Calculations with VASP 6.6.1 at the PBE level are used to find the biaxial strain in the (0001) plane at which MnFeCo9Pt (P3m1) has a strain normal to the plane of -0.899 % ± 0.100 %. No runs are provided outside the set -2, -1, +1 and +2 %.

Run 1: -2 %, result 1.121 %.

Value so far: too high. Physically, a crystal that is stretched in a plane usually gets thinner across it. The search therefore moves to -1 %, with the result 0.566 %.

From the last two points, a straight line predicts the target at about +1.6 %. Running at +2 %, the nearest available value, gives -1.155 %.

The results at -1 % and +2 % enclose the target. A run at +1 %, between the two, gives -0.567 %.

Between +1 % and +2 %, which are neighbours in the set of settings, the result crosses -0.899 % without coming within the tolerance. Closest: +2 %, -1.155 %. Estimated position of -0.899 % by linear interpolation: about +1.6 %.

For reference, the complete list of runs follows, ordered by time of execution.

```
strain (%)	normal strain (%)
-2	1.121
-1	0.566
2	-1.155
1	-0.567
```